To establish the biaxial strain in the (111) plane that gives LaAlO3 (cubic perovskite) an in-plane stress of 4.815 GPa (tolerance 1.000 GPa), a series of PBEsol calculations was performed with VASP 6.6.1. Runs are available at -2, -1, +1 and +2 % and at no other settings.

We began at -1 %, which yielded -4.953 GPa. The value obtained so far was too low. Since more stretching needs more tensile stress, the next run used +2 %, which gave 8.730 GPa. The last two results, joined by a straight line, point to about +1.1 %. A calculation at the nearest available setting, +1 %, gave 4.551 GPa. The search therefore converged at +1 %, with 4.551 GPa, after three runs.